The aim is to locate the share of Zn replaced by Mg for which ZnO (rock salt) has a Young's modulus of 220.7 GPa, accurate to 6.0 GPa, and VASP 6.6.1 calculations at the PBE level serve this purpose. Only the settings 0, 25, 50, 75 and 100 % are accessible to the calculations, which restricts the comparison to these points.

A calculation at 75 % provides the starting value of 253.8 GPa. This value is too high, and since a single run cannot show which direction to take, a second run is made at 25 %, giving 193.3 GPa.

Drawing a straight line through the last two points suggests roughly 48 %, so the run is made at the nearest setting, 50 %, which yields 223.3 GPa. The result is therefore close enough to the target, and the search concluded after three runs.